The question is which of 13 crystals that contain sulfur has a Young's modulus of 51 GPa, within 2 GPa. I calculate the Young's modulus with MACE-MPA-0 in MACE 0.3.16, one candidate at a time.

We already have the volume per atom for every candidate from earlier calculations. They are:

```json
[
  {"candidate": "Rb4SeS4 (P-43m)", "volume per atom (Å³)": 35.8},
  {"candidate": "Mg2Zn2TeSe2S (Fmm2)", "volume per atom (Å³)": 26.0},
  {"candidate": "Ta3Fe3S8 (R-3m)", "volume per atom (Å³)": 17.9},
  {"candidate": "ZrHfTeSO2 (P2_1)", "volume per atom (Å³)": 16.8},
  {"candidate": "MgSnTeS (P4/mmm)", "volume per atom (Å³)": 26.0},
  {"candidate": "Mg3FeS8 (R-3)", "volume per atom (Å³)": 17.7},
  {"candidate": "Mg2Sn2SeS3 (Pm)", "volume per atom (Å³)": 22.4},
  {"candidate": "Zn2Hg2PbS5 (Imm2)", "volume per atom (Å³)": 25.1},
  {"candidate": "TlCdSbS (R3m)", "volume per atom (Å³)": 32.5},
  {"candidate": "Pb5SeS4 (C2/m)", "volume per atom (Å³)": 27.9},
  {"candidate": "YCuSO (Pmm2)", "volume per atom (Å³)": 17.2},
  {"candidate": "Zr2HfMoS8 (C2/m)", "volume per atom (Å³)": 22.3},
  {"candidate": "Ba2YCu5S6 (C2/m)", "volume per atom (Å³)": 20.7}
]
```

I let earlier results for crystals that contain sulfur guide the choice. In those, the Young's modulus is mostly lower where the volume per atom is larger.

1. Rb4SeS4 goes first, at 18 GPa.
2. That is too low, so I take a crystal with a smaller volume per atom next: Mg2Zn2TeSe2S, whose volume per atom is 26.0 Å³. It gives 51 GPa.

This lies within the tolerance, so the search ends with this crystal after two runs.